The target is a minimum direct gap of 1.67 eV for MgZnO2 (R3m), with a tolerance of 0.01 eV. The setting varied is pressure, and each point is calculated with PBEsol in VASP 6.6.1. The accessible settings are limited to 0, 2, 4 and 8 GPa.

Starting from 8 GPa gives 1.73 eV. Too high a value from the first run, made at the outermost setting, leaves one side to search. Running 4 GPa next yields 1.67 eV. With the result this close to 1.67 eV, within the tolerance, no further runs are needed. The search took two runs.